Problem: which of 8 point defects in crystals that contain niobium has a defect formation energy of 4.418 eV, to within 0.200 eV? We calculate the defect formation energy with PBEsol in Quantum ESPRESSO, one candidate at a time.

Before starting, it helps to collect what earlier calculations tell us about the maximum shift of a host atom of each candidate:

| candidate | crystal structure | defect | max. shift of a host atom (Å) |
|---|---|---|---|
| TaNbC2 | P4/mmm | Ta vacancy, cell of 31 atoms | 0.067 |
| TiNb2AlC2 | P3m1 | Nb vacancy (site 1 of 4), cell of 47 atoms | 0.090 |
| NbCr2 | cubic Laves | Nb-on-Cr antisite, cell of 24 atoms | 0.078 |
| K2TaNbO6 | Amm2 | O vacancy (site 4 of 5), cell of 29 atoms | 0.174 |
| TiNb7N8 | Pmm2 | N vacancy (site 3 of 4), cell of 31 atoms | 0.042 |
| NbMo3CN3 | P3m1 | N vacancy (site 1 of 3), cell of 31 atoms | 0.072 |
| TaNb3N4 | C2 | Nb-on-Ta antisite, cell of 32 atoms | 0.013 |
| TiNbCo4 | F-43m | Nb-on-Ti antisite, cell of 24 atoms | 0.023 |

For point defects in crystals that contain niobium, earlier results suggest a simple rule: a larger maximum shift of a host atom usually means a higher defect formation energy. We let this rule steer the search.

1. The first calculation, for the Nb-on-Ti antisite in TiNbCo4, gives 0.467 eV.
2. The result is below target, so the Nb vacancy in TiNb2AlC2, with a larger maximum shift of a host atom of 0.090 Å, is next. It gives 4.165 eV.
3. With the value too low, the next choice is the O vacancy in K2TaNbO6, which has a larger maximum shift of a host atom of 0.174 Å and gives 5.443 eV.

At this point the search has to stop. We were aiming for 4.418 eV, and the rule we followed, together with what the calculations gave, narrows the maximum shift of a host atom to between 0.090 Å and 0.174 Å. No untried candidate sits in that interval. Of all three runs, the one for the Nb vacancy in TiNb2AlC2 came nearest, at 4.165 eV.